For AlCuSb4Te8 (C2/m), the question is which strain along [010] under uniaxial stress brings the density to 6.364 g/cm³, within 0.004 g/cm³. This is answered by calculations with rev-vdW-DF2 in VASP. Runs are limited to -2, -1, 0, +1 and +2 %, and no intermediate settings are available.

The first run, at −2 %, gives 6.452 g/cm³. Physically, stretching a crystal usually lowers its density. As the value so far is too high, the next run was made with −1 %, which yields 6.429 g/cm³. From the last two runs, a linear estimate puts the target at roughly +1.8 %. The run at +2 %, the nearest available setting, gives 6.366 g/cm³. The result is within the tolerance of the target value, so no further runs are needed.